**A target ionisation energy among films with (001) faces that contain germanium**

The question: which of 11 films with (001) faces that contain germanium has an ionisation energy of 5.11 eV, within 0.10 eV? We calculate the ionisation energy with PBEsol in VASP 6.6.1, one candidate at a time.

For reference, these are the band gaps of the candidates from earlier calculations.

```
candidate       crystal structure                    film  band gap (eV)
SiGe7(001)                   C2/m         8.0 Å, H-capped           1.05
GeO2(001)                    Pbcn                   4.8 Å           3.41
Ge3Sn2O10(001)                  –  7 Å, Sn at the surface           0.17
TiGeO4(001)                P2_1/c                   7.4 Å           1.87
Ge(001)                  P4_32_12        10.5 Å, H-capped           1.15
Ti2GeSnO8(001)               Immm                   9.8 Å           1.36
Al2Ge2O7(001)                C2/c                   9.1 Å           3.42
SiGe4(001)                   C2/m         8.5 Å, H-capped           1.29
BaGeO3(001)            P2_12_12_1                  12.8 Å           3.49
Ge3Sn(001)                   C2/m         7.2 Å, H-capped           0.98
HfGeO4(001)                I4_1/a                  10.4 Å           3.75
```

The choice is guided by earlier results for films with (001) faces that contain germanium, in which those with a larger band gap mostly have a higher ionisation energy.

The first candidate, Al2Ge2O7(001), comes out at 7.97 eV.

Since the result is above the target, we pick Ge3Sn(001), with a smaller band gap of 0.98 eV. Result: 4.84 eV.

Going by a straight line through the last two points, a band gap of about 1.19 eV should hit the target. The nearest candidate left is Ge(001) (1.15 eV), giving 5.05 eV.

Close enough to 5.11 eV. This crystal is the one we were after.